A worked example: screening crystals of space group Fm-3m by formation energy

Among 12 crystals of space group Fm-3m, we look for one whose formation energy comes to -2.06 eV/atom, allowing 0.10 eV/atom either way. We calculate the formation energy with PBE in ABINIT 10.8.3, one crystal at a time.

The following table gives one value per candidate: its volume per atom, as found in earlier calculations.

| candidate | volume per atom (Å³) |
|---|---|
| V2CdO6 | 11.54 |
| YAl3 | 20.06 |
| BaCaHf2O6 | 14.32 |
| InPb3 | 31.07 |
| SnPb3 | 31.23 |
| GaPb3 | 29.51 |
| TiNb3 | 17.86 |
| TlPb3 | 31.96 |
| AlCu3 | 12.53 |
| ZrTiPb2O6 | 13.52 |
| YAg3 | 20.82 |
| Ba2TiPbO6 | 14.59 |

Earlier results for crystals of space group Fm-3m show that those with a larger volume per atom mostly have a higher formation energy as well. We can use this to guide our choice among the candidates.

Our first choice is GaPb3, and the calculation gives 0.09 eV/atom.

The result is above the target. Moving to a smaller volume per atom leads to Ba2TiPbO6, whose volume per atom is 14.59 Å³. The calculation gives -2.34 eV/atom.

A linear estimate from the last two results suggests a volume per atom of about 16.31 Å³. Among the crystals still left, TiNb3 is nearest, at 17.86 Å³. Its result is 0.03 eV/atom.

The search has now run its course without finding the crystal it was looking for. Based on the results and the rule we followed, the volume per atom of that crystal should lie between 14.59 Å³ and 17.86 Å³. The remaining candidates all lie outside this range. For reference, the closest result was that of Ba2TiPbO6, at -2.34 eV/atom.